Searching over the share of Ta replaced by Nb for a target volume per atom in Ta (bcc)

The task is to find the share of Ta replaced by Nb at which Ta (bcc) has a volume per atom of 17.63 Å³, within 0.01 Å³. The calculations are carried out with PBEsol in VASP. Calculations can only be run at the following settings: 0, 25, 50, 75 and 100 %.

We start at 75 %, which gives 17.54 Å³.

The value is too low. A second run, at 25 %, is needed to see which direction helps, and it gives 17.63 Å³.

As this falls within the tolerance, we stop the search, having made two runs in total.